Search for a specified transverse speed of sound among crystals of four elements

Which of 9 crystals of four elements has a transverse speed of sound of 4.219 km/s, to within 0.100 km/s? To answer this, the transverse speed of sound is calculated for individual candidates in turn, using PET-MAD-S 1.6 in UPET 0.3.1.

The table below lists the mean nearest-neighbour distance of each candidate, as known from earlier calculations.

| candidate | structure | mean nearest-neighbour distance (Å) |
|---|---|---|
| Al3Ga2P4N | Imm2 | 2.205 |
| ZnHg2Te2Se | Imm2 | 2.675 |
| MgZn3Sb2S | P4/mmm | 2.641 |
| Sn4Te3SeS4 | R3m | 2.695 |
| Ac4LiHgGe2 | R-3m | 3.362 |
| KNaNiF6 | F-43m | 1.999 |
| Sc2AgSnN4 | P-6m2 | 2.144 |
| AlIn2As2P | I-4m2 | 2.516 |
| Si5GeSnC5 | Pm | 1.955 |

For crystals of four elements, earlier results indicate that the transverse speed of sound is mostly lower where the mean nearest-neighbour distance is larger. This trend is used to select the next candidate. The initial candidate is ZnHg2Te2Se, which gives 1.533 km/s. With the result too low, a candidate with a smaller mean nearest-neighbour distance is selected, namely Si5GeSnC5 at 1.955 Å. It yields 5.399 km/s. The linear estimate based on the last two results corresponds to a mean nearest-neighbour distance of approximately 2.175 Å. The next candidate is therefore Al3Ga2P4N, with 2.205 Å, which gives 4.200 km/s. This crystal meets the target of 4.219 km/s within the tolerance and is the one sought.